At what biaxial strain in the (100) plane does the minimum direct gap of CdSO4 (Pmn2_1) reach 5.071 eV, within 0.009 eV? We answer this with calculations using HSE06@PBE in GPAW. The atomic positions and cell shapes come from an earlier relaxation with PBE. Only the following settings are available for runs: 0, +1, +2 and +3 %.

A first calculation at +3 % yields 4.960 eV. An initial calculation at the limit of the range gave a value below the target. Only settings in one direction are therefore left, and +2 % follows with 5.009 eV. From a straight line through the last two points we estimate +0.7 %. The closest setting available is +1 %, giving 5.053 eV. The change was in the right direction but too small. Going further, to 0 %, we find 5.098 eV. We are left with two neighbouring settings, 0 % and +1 %, whose results bracket the target of 5.071 eV without either falling within the tolerance. The closer result belongs to +1 %: 5.053 eV. A straight line through both results meets the target at about +0.6 %.